Task: set the share of Pt replaced by Pd so that the bulk modulus of PtSi (Pnma) is 184.58 GPa, within 1.00 GPa. Method: PBEsol. Program: the unnamed code. Calculations can be done at 0, 25, 50, 75 and 100 % and at no other setting.

First run at 0 %. Result: 196.09 GPa. The first run used a setting at one end of the range. Its value was too high. Only settings on one side remain. The next run uses 25 %. It gives 190.04 GPa. The last two runs define a straight line. It meets the target near 48 %. The closest setting is 50 %, which gives 184.10 GPa. This is within the tolerance. The search ends.